Screening crystals with the rutile structure for a specified density

The density of 12 crystals with the rutile structure is calculated one candidate at a time, with r2SCAN in VASP 6.6.1, until one reaches 3.1 g/cm³ within 0.3 g/cm³. Known mean atomic mass of the candidates:

```json
[
  {"candidate": "Ru2N", "mean atomic mass (u)": 72.0},
  {"candidate": "CdCl2", "mean atomic mass (u)": 61.1},
  {"candidate": "OsS2", "mean atomic mass (u)": 84.8},
  {"candidate": "SiSe2", "mean atomic mass (u)": 62.0},
  {"candidate": "OsO2", "mean atomic mass (u)": 74.1},
  {"candidate": "Zr2N", "mean atomic mass (u)": 65.5},
  {"candidate": "MgF2", "mean atomic mass (u)": 20.8},
  {"candidate": "WO2", "mean atomic mass (u)": 71.9},
  {"candidate": "TiH2", "mean atomic mass (u)": 16.6},
  {"candidate": "BiO2", "mean atomic mass (u)": 80.3},
  {"candidate": "IrSe2", "mean atomic mass (u)": 116.7},
  {"candidate": "TiO2", "mean atomic mass (u)": 26.6}
]
```

For crystals with the rutile structure, earlier results link a higher mean atomic mass to a higher density in most cases. The choice follows this rule.

For SiSe2, the first candidate, the density is 4.7 g/cm³. The value lies above the target, so CdCl2 is chosen for its lower mean atomic mass, 61.1 u. It yields 4.0 g/cm³. Too high. Next is a crystal with a lower mean atomic mass: TiO2, at 26.6 u. It gives 4.2 g/cm³. Contrary to the rule of thumb, the result for TiO2 moved away from the target, which shows that mean atomic mass is not all that counts. To bring the value down, we try TiH2, with a mean atomic mass of 16.6 u, which is lower. It returns 3.4 g/cm³. That is close enough to the target, and this crystal is the one looked for.